Calculations with PBEsol in VASP were used to find the biaxial strain in the (0001) plane giving TaNbCN (P-6m2) a mean nearest-neighbour distance of 2.224 Å, within 0.002 Å. Only the settings -2, -1, 0, +1 and +2 % were available for the runs.

A first run at 0 % gave 2.214 Å. The result up to this point was too low, and stretching a crystal usually moves its atoms apart. The search therefore went on with +2 %, which gave 2.234 Å.

From the last two runs, a linear estimate pointed to about +1.0 %. At +1 %, the nearest setting available, the result was 2.224 Å. This was close enough to 2.224 Å, and the search was closed after three runs.